Among 14 crystals that contain iodine, a crystal with an elastic constant C11 of 148.5 GPa, within 3.0 GPa, is sought. Calculations with PBEsol in VASP 6.6.1 are carried out for one candidate after another. The volume per atom of each candidate, known from earlier calculations, is listed in the following table.

```json
[
  {"candidate": "Co2IN (P-4m2)", "volume per atom (Å³)": 15.23},
  {"candidate": "RbI (CsCl type)", "volume per atom (Å³)": 41.32},
  {"candidate": "Li2CuI3 (P-3m1)", "volume per atom (Å³)": 24.35},
  {"candidate": "NaAg2IBr2 (P3m1)", "volume per atom (Å³)": 25.52},
  {"candidate": "Na2AgI3 (P-3m1)", "volume per atom (Å³)": 30.61},
  {"candidate": "Cu2HgI4 (P-42m)", "volume per atom (Å³)": 32.11},
  {"candidate": "Cs2IF (P4/mbm)", "volume per atom (Å³)": 39.37},
  {"candidate": "CuAuI2 (R3m)", "volume per atom (Å³)": 29.18},
  {"candidate": "Ca2PI (R-3m)", "volume per atom (Å³)": 28.63},
  {"candidate": "SrIF (P4/nmm)", "volume per atom (Å³)": 26.13},
  {"candidate": "AgBiPI (R3m)", "volume per atom (Å³)": 25.71},
  {"candidate": "CaLi4Se2I2 (P4/mmm)", "volume per atom (Å³)": 26.09},
  {"candidate": "LiI (wurtzite)", "volume per atom (Å³)": 31.80},
  {"candidate": "Li2HgI4 (P-42m)", "volume per atom (Å³)": 35.24}
]
```

The choice was guided by earlier results for crystals that contain iodine, in which the elastic constant C11 is mostly lower where the volume per atom is larger. The first candidate is LiI, and its elastic constant C11 comes out as 22.3 GPa. With the result too low, Li2CuI3 is taken next, as its volume per atom of 24.35 Å³ is smaller. It gives 50.0 GPa. The last value lies below the target. Moving to a smaller volume per atom, Co2IN (15.23 Å³) is calculated, and 149.2 GPa is obtained. The target 148.5 GPa is thereby met, so this crystal was taken as the one looked for.